**Identifying a crystal among films with (0001) faces with a required electron affinity**

Which of 8 films with (0001) faces has an electron affinity of 2.60 eV, within 0.04 eV? The electron affinity is calculated for one candidate at a time with TPSS in VASP 6.6.1. Prior to these calculations, all structures were relaxed using PBEsol. The band gap of each candidate is known from earlier calculations and is listed below.

| candidate | crystal structure | film | band gap (eV) |
|---|---|---|---|
| SiSn(0001) | P6_3/mmc | 6.9 Å, H-capped | 0.814 |
| Si3N4(0001) | P6_3/m | 7.3 Å | 2.061 |
| Si3F(0001) | – | 10 Å, H-capped, F at the surface | 0.753 |
| AlCoO3(0001) | R-3 | 4.3 Å | 1.401 |
| Si3Cl(0001) | – | 10 Å, H-capped, Cl at the surface | 0.799 |
| SiO2(0001) | P3_221 | 5.5 Å | 3.746 |
| Si3H(0001) | – | 10 Å, H-capped, H at the surface | 0.950 |
| Si3Br(0001) | – | 10 Å, H-capped, Br at the surface | 0.749 |

Earlier results for films with (0001) faces show that those with a larger band gap mostly have a smaller electron affinity. This relation guides the choice of the next candidate. The first candidate is Si3H(0001), with an electron affinity of 3.74 eV. Since the value exceeds the target, the next candidate has a larger band gap. This is AlCoO3(0001) (1.401 eV), which yields 2.60 eV. This candidate satisfies the target within the tolerance, which completes the search after two runs.